# Determination of the share of Sb replaced by As required for a given density of TiCoSb (half-Heusler)

This section determines, by calculation with PBEsol in the unnamed code, the share of Sb replaced by As that gives TiCoSb (half-Heusler) a density of 7.41 g/cm³ to within 0.03 g/cm³. At settings other than 0, 25, 50, 75 and 100 %, no runs could be done.

The calculation at 25 % serves as a starting point and gives 7.57 g/cm³.

As the value is too high and its dependence on the setting is not yet known, a second calculation is performed at 0 %. It yields 7.71 g/cm³.

A linear estimate from the last two results places the target near 54 %. The run is made at 50 %, the closest available setting, and yields 7.42 g/cm³.

This lies within the tolerance, and the search ends after three runs.